Target Fermi velocity for MoP (WC type) and the pressure that yields it

Question: at which pressure does the Fermi velocity of MoP (WC type) reach 6.862 ×10⁵ m/s, within 0.020 ×10⁵ m/s? Calculations with LDA in CP2K answer it. Runs are available only at 0, 2.5, 5 and 10 GPa.

Run 1 at 0 GPa gives 6.447 ×10⁵ m/s.

First run: extreme setting, value too low. Remaining settings lie on one side. Run at 2.5 GPa gives 6.555 ×10⁵ m/s.

A straight line through the two latest runs meets the target at about 9.6 GPa. At 10 GPa, the nearest setting, the run gives 6.857 ×10⁵ m/s.

This meets the target of 6.862 ×10⁵ m/s. No further runs.